The task is to find the pressure at which SeS (P2) has a minimum direct gap of 1.06 eV, to within 0.03 eV. The minimum direct gap is calculated with PBE+D3(BJ) in VASP. Only the settings 0, 1.5, 3 and 4.5 GPa are available for the runs, so the answer has to be one of these.

We start at 4.5 GPa. The result is 0.43 eV. Next comes 1.5 GPa, which gives 0.84 eV. It is chosen because the first run, made at the extreme setting, gave a value that was too low, so only settings on the opposite side are left to try. A straight line through the last two runs reaches the target at about -0.1 GPa. The nearest available setting is 0 GPa, which gives 1.07 eV. That result is close enough to 1.06 eV, and the search stops after three runs.